Among 15 crystals of space group P4/nmm, we look for one with a linear thermal expansion coefficient at 300 K of 14.49 ×10⁻⁶/K, within 0.80 ×10⁻⁶/K. The linear thermal expansion coefficient at 300 K is calculated for one candidate at a time with PBEsol in VASP.

Previous calculations have established the Debye temperature of every candidate. These values are collected in the following table.

```
candidate,elastic Debye temperature (K)
HfCd,215.2
ScCuAs2,382.3
VRuN,687.4
KNaTe,182.3
BaZnAsF,236.8
HfGeS,403.9
BaBrF,217.5
HfGeSe,353.1
SrAgTeF,225.4
HfGeTe,310.4
KCdBi,137.9
TaSiGe,449.9
TiCu,442.6
NaFeAs,337.9
PbClF,210.7
```

Previous results for crystals of space group P4/nmm point to a pattern. Those with a higher Debye temperature tend to have a smaller linear thermal expansion coefficient at 300 K, and this pattern steers the search. The calculation for KNaTe, the first candidate, gives 32.18 ×10⁻⁶/K. Too high, so we move to a higher Debye temperature. The choice is TaSiGe, whose Debye temperature is 449.9 K, and its result is 7.48 ×10⁻⁶/K. A linear estimate from the two latest results suggests a Debye temperature of roughly 374.0 K. Among those not yet tried, ScCuAs2 is nearest, with 382.3 K. Its result is 14.02 ×10⁻⁶/K. The value now falls within the accepted range around the target, so this is the crystal the search was after.